This memo describes a search among 9 crystals of space group R3 for a crystal whose longitudinal speed of sound is 5.7 km/s, within 0.1 km/s. Each candidate is calculated in turn with PET-OMat-S in UPET. The following table gives the mean nearest-neighbour distance of the candidates, based on earlier calculations.

| candidate | mean nearest-neighbour distance (Å) |
|---|---|
| Sc3AlGa4S12 | 2.407 |
| Hf2FeAgO6 | 2.073 |
| Mg2NbAlS6 | 2.390 |
| AlGa5As6 | 2.486 |
| Co7NiSi8 | 2.312 |
| MnFeCo6Si8 | 2.295 |
| Al9Co4Ni2 | 2.432 |
| Ru3WGe4 | 2.457 |
| BaTiFe2O6 | 2.043 |

In earlier results for crystals of space group R3, the mean nearest-neighbour distance and the longitudinal speed of sound mostly move in opposite directions, so that a larger mean nearest-neighbour distance tends to mean a lower longitudinal speed of sound. The candidates are picked with this in mind.

First, Al9Co4Ni2 is calculated, giving 7.0 km/s. The result is above the target. We therefore move to a crystal with a larger mean nearest-neighbour distance, namely AlGa5As6 (2.486 Å), which gives 4.8 km/s. From the last two results, a straight line reaches the target at a mean nearest-neighbour distance of roughly 2.464 Å. The remaining candidate closest to this is Ru3WGe4, at 2.457 Å, and it gives 5.0 km/s. Summary of the search: no match was found. The mean nearest-neighbour distance of the wanted crystal is expected to lie between 2.432 Å and 2.457 Å, based on the values obtained so far and the selection rule. The untried candidates all fall outside this range. The closest computed value is 5.0 km/s, for Ru3WGe4.